This section finds the strain along [010] under uniaxial stress at which the uniaxial stress of SnPbTeS (C2/m) comes to 0.25 GPa, within 0.05 GPa, using calculations with PBE in VASP. Calculations are available only at -1, -0.5, +0.5 and +1 %.

A first run at -0.5 % yields -0.26 GPa. The value found up to this point is too low. More stretching needs more tensile stress, so the search moves to +0.5 %, where the result is 0.27 GPa. This meets the target of 0.25 GPa within the tolerance, which ends the search.